# Share of Se replaced by S and the band gap of GeSe (Pnma)

Target: a band gap of 0.85 eV ± 0.02 eV for GeSe (Pnma), by adjusting the share of Se replaced by S. Calculations: LDA, GPAW. The crystal structures were relaxed beforehand with rev-vdW-DF2. Settings available for runs: 0, 25, 50, 75 and 100 %. Intermediate values are not covered.

Starting at 75 %, the result is 0.93 eV. The value is too high. With a single point the direction is unclear, so we try 25 %, which gives 0.73 eV. A straight line through the last two runs reaches the target at about 55 %. The nearest available setting is 50 %, which gives 0.86 eV. This matches the target of 0.85 eV within tolerance. The search stops after three runs.